The question is which of 11 crystals that contain beryllium has a minimum direct gap of 3.53 eV, within 0.20 eV. The minimum direct gap is calculated with PBEsol in VASP, one candidate at a time.

The mean nearest-neighbour distance of every candidate is available from previous calculations, listed below.

```
candidate   structure  mean nearest-neighbour distance (Å)
BeSiN2         Pna2_1                                1.746
BeCd5Se3S3       P3m1                                2.464
BeSiN2          I-42d                                1.752
Li2BeSiO4      C222_1                                1.710
ZnBeGeSnP4        I-4                                2.269
KBeN             Cmce                                2.046
BeAl2SiAs4      I-42m                                2.334
MgBeCd2Te4       P3m1                                2.664
MgBe2H6          C222                                1.464
Be3CdSe2S2       P3m1                                2.177
Zn3BeS4          P3m1                                2.236
```

Among crystals that contain beryllium, a larger mean nearest-neighbour distance has mostly gone together with a smaller minimum direct gap in earlier results, and we can use that to pick candidates.

First up is BeSiN2 (Pna2_1), with a minimum direct gap of 5.11 eV. The result is above the target, so I moved to a crystal with a larger mean nearest-neighbour distance, namely KBeN (2.046 Å). That gives 1.61 eV. Drawing a straight line through the last two points, the target sits near a mean nearest-neighbour distance of 1.881 Å. The closest remaining crystal is BeSiN2 (I-42d), at 1.752 Å, which gives 3.41 eV. So this crystal is the one, found after three runs.